## Setting the maximum zone-centre phonon frequency without LO shift of NbC (rock salt) by varying the pressure

At what pressure does the maximum zone-centre phonon frequency without LO shift of NbC (rock salt) reach 544 cm⁻¹, to within 1 cm⁻¹? We answer this with PET-OMAD-S calculations in UPET. Calculations are available only at 0, 2, 4 and 6 GPa, so the answer has to be one of these settings.

The search opens with a run at 0 GPa, which gives 517 cm⁻¹. The first run used a setting at the end of the available range, and its result was too low. Only settings on one side therefore remain, and the next to try is 2 GPa, which gives 525 cm⁻¹.

From a straight line through the two latest points, the target should lie at roughly 6.8 GPa. A run at 6 GPa, the nearest setting to this, yields 545 cm⁻¹. Since this is within the tolerance of the target value, the search is complete after three runs.

All of the calculations mentioned so far appear below, listed in the order in which they were run.

```json
[
  {"pressure (GPa)": 0, "max. phonon at Γ, no LO shift (cm⁻¹)": 517},
  {"pressure (GPa)": 2, "max. phonon at Γ, no LO shift (cm⁻¹)": 525},
  {"pressure (GPa)": 6, "max. phonon at Γ, no LO shift (cm⁻¹)": 545}
]
```